# Determination of the biaxial strain in the (100) plane at which Pb3O4 (Pbam) attains a prescribed in-plane stress

It is asked at which biaxial strain in the (100) plane the in-plane stress of Pb3O4 (Pbam) reaches -1.8 GPa, within 0.2 GPa. The question is answered by calculations with PET-OMat-S in UPET. The settings open to calculation are restricted to -1.5, -0.75, +0.75 and +1.5 %.

A value of 0.9 GPa results from the first run, at +0.75 %.

Because the current result is too high and more stretching needs more tensile stress, the search proceeds to -0.75 %. The value found there is -0.9 GPa.

A straight line through the last two runs reaches the target at about -1.50 %. The nearest available setting is -1.5 %, which gives -1.9 GPa.

This is within the tolerance, and the search ends.